This entry tracks a search for the share of Cs replaced by Rb that brings the band gap of CsAu (CsCl type) to 1.29 eV, within 0.04 eV, using r2SCAN calculations in VASP. Calculations are available only at the following settings: 0, 25, 50, 75 and 100 %.

At 25 %, the starting point, the result is 0.84 eV. That is too low, and one run alone does not show which way to move, so a second run was made at 50 %. It gives 0.65 eV. That step took the value the wrong way. A run on the other side, at 0 %, yields 1.31 eV. That is close enough to the target of 1.29 eV, and the search ends.